This search looks for the number of layers that gives ZrS2 (CdI2 type) an electron affinity of 5.284 eV, allowing 0.005 eV. All runs are done in SIESTA with RPBE. The geometries had been relaxed with PBE+D3(BJ) before the present calculations. Runs are possible only at the following settings: 1, 2, 3 and 4 layers.

Run 1 is made at 3 layers. Result: 5.315 eV.

This is above the target. One run does not show which direction lowers the value, so a second run is made at 4 layers. It gives 5.332 eV.

The last step moved the value away from the target. The next run is at 2 layers, on the other side, and gives 5.286 eV.

With this result inside the tolerance of the target, the search is complete.

The table that follows summarizes every run, in the order in which it was made.

| layers | electron affinity (eV) |
|---|---|
| 3 | 5.315 |
| 4 | 5.332 |
| 2 | 5.286 |